### Worked exercise: screening crystals that contain arsenic for a given volume per atom

The exercise asked which of 13 crystals that contain arsenic had a volume per atom of 15.2 Å³, within 0.5 Å³. The volume per atom was calculated with PBE+U in VASP 6.6.1, one candidate at a time.

The known mean atomic mass of each candidate is given below.

```
candidate	structure	mean atomic mass (u)
CsCrAs2O7	P-1	40.6
Ca2CoAs2O8	C2/m	32.1
Gd9Nb4As	P6_3/mmc	133.0
Gd2NiAsP	P6_3/mmc	95.8
EuAs2P8	Cmc2_1	50.0
LiVAsO4	Cmcm	28.1
EuAu4As4P2	C2/c	118.3
V2As2O7	P2_1/c	33.1
CoPbAsO5	C2/m	52.6
GdFe8AsP4	Pmmn	57.3
Li2FeAs2O7	P-1	27.6
Gd5Ni6Pd3As7	P-6	94.4
Na2Mn3AsO8	R-3m	29.6
```

Among crystals that contain arsenic, earlier results showed that the volume per atom was mostly larger where the mean atomic mass was higher. The search followed this trend.

Starting with Ca2CoAs2O8, we found a volume per atom of 14.6 Å³. Since the value was below the target, the search moved to a higher mean atomic mass with V2As2O7, at 33.1 u, which gave 12.9 Å³. Against expectation, V2As2O7 took the result further from the target. This showed that more than mean atomic mass was involved, and the search continued. Since the value was below the target, the search moved to a higher mean atomic mass with CoPbAsO5, at 52.6 u, which gave 15.2 Å³. This crystal fell within the tolerance, so the search was complete after three runs.